# The strain along [100] under uniaxial stress needed for a given transverse strain of AlIn6As7 (Cm)

Here I looked for the strain along [100] under uniaxial stress that gives AlIn6As7 (Cm) a transverse strain of -0.552 %, allowing a deviation of 0.060 %. All runs used PBEsol in the unnamed plane-wave code. One thing to be aware of is that the setting cannot be varied freely. Runs are possible at -1.6, -0.8, +0.8 and +1.6 % and at no other values.

I started at +0.8 %, which gives -0.276 %. The current result is too high, and a crystal that is stretched in one direction usually shrinks across it. Putting those two together, the next setting to try was +1.6 %. It gave -0.543 %. That is within the tolerance, so the search stops here.